Which of 12 crystals that contain strontium has a mean nearest-neighbour distance of 2.599 Å, within 0.020 Å? Candidates are calculated one after another with PBEsol in VASP. For every candidate the mean atomic mass is already available:

\begin{tabular}{lr}
\hline
candidate & mean atomic mass (u) \\
\hline
Sr2ScTaO6 (P4/mmm) & 50 \\
SrZn2SbP (P3m1) & 74 \\
Sr6HfO8 (Fm-3m) & 55 \\
SrGaGeH (P3m1) & 58 \\
SrAs2C (R-3m) & 62 \\
Sr2HfNbO6 (I4/m) & 54 \\
BaSrAsCl (P4/mmm) & 84 \\
SrMnCuAs2 (I-4m2) & 71 \\
Sr2YSbO6 (Fm-3m) & 48 \\
Sr2TaAlO6 (I4/m) & 48 \\
Sr3CdF8 (Pm-3m) & 44 \\
SrSiCO (P3m1) & 36 \\
\hline
\end{tabular}

Within crystals that contain strontium, earlier results link a higher mean atomic mass to a larger mean nearest-neighbour distance in most cases, which guides the choice of candidates.

The search opens with Sr6HfO8, whose mean nearest-neighbour distance comes out as 2.331 Å. Since the result falls short of the target, SrAs2C follows, its mean atomic mass being higher at 62 u. The result is 2.117 Å. Against expectation, the result for SrAs2C moves away from the target, so mean atomic mass is not the only influence. With the result too low, SrZn2SbP is chosen for its higher mean atomic mass of 74 u. It returns 2.635 Å. A straight line through the last two results puts the target at a mean atomic mass of about 73 u. Of the remaining candidates, SrMnCuAs2 comes nearest (71 u) and gives 2.608 Å. Here the crystal that was looked for is found, and no further candidates are needed.